Our aim is a uniaxial stress of 0.131 GPa for NaAuTe (P6_3/mmc), within 0.020 GPa, by choosing the strain along [0001] under uniaxial stress. We find the right setting through MACE-MPA-0 calculations done with MACE. For this question, results are available only for -1, -0.5, +0.5 and +1 %.

We start with -1 % and obtain -0.237 GPa. The result is too low. Physics helps with the next choice here: more stretching needs more tensile stress. Following this, we move to -0.5 %, which gives -0.118 GPa. A straight line through the last two runs reaches the target at about +0.55 %. The nearest setting available is +0.5 %, which gives 0.117 GPa. This is within the tolerance, so the search ends here.